We are given 11 crystals that contain copper and wish to find one whose shear modulus lies within 1 GPa of 62 GPa. The shear modulus is computed for a single candidate at a time, with EAM in LAMMPS.

From earlier calculations, the volume per atom of each candidate is already known, as listed below.

<table>
<tr><th>candidate</th><th>volume per atom (Å³)</th></tr>
<tr><td>Co3Cu (C2/m)</td><td>11.30</td></tr>
<tr><td>CoNi2Cu4 (Imm2)</td><td>11.45</td></tr>
<tr><td>NiCu6Pt (P-6m2)</td><td>11.66</td></tr>
<tr><td>CoNi3Cu4 (R3m)</td><td>11.37</td></tr>
<tr><td>NiCu2Pt (Pmm2)</td><td>11.77</td></tr>
<tr><td>Co3NiCu4 (C2)</td><td>11.41</td></tr>
<tr><td>CoNi4Cu2Pt (P3m1)</td><td>11.60</td></tr>
<tr><td>CoNi2Cu (Cmmm)</td><td>11.17</td></tr>
<tr><td>ZrTiCu2 (P4mm)</td><td>15.34</td></tr>
<tr><td>Co5CuAg2 (P3m1)</td><td>12.92</td></tr>
<tr><td>NiCu3 (Cu3Au type)</td><td>11.61</td></tr>
</table>

Previous results for crystals that contain copper suggest that a larger volume per atom generally accompanies a lower shear modulus. The choice of candidate is guided by this. For the first candidate, ZrTiCu2, we obtain a shear modulus of 40 GPa. To bring the value up, we move to NiCu2Pt, whose volume per atom of 11.77 Å³ is smaller. Its result is 57 GPa. That is too low, so we turn to a crystal with a smaller volume per atom: CoNi2Cu, whose volume per atom is 11.17 Å³. It gives 76 GPa. A linear estimate from the last two results points to a volume per atom of roughly 11.61 Å³. Among those not yet tried, NiCu3 lies nearest with 11.61 Å³, and we obtain 61 GPa. So this is the crystal we were seeking, and no further candidates need be examined.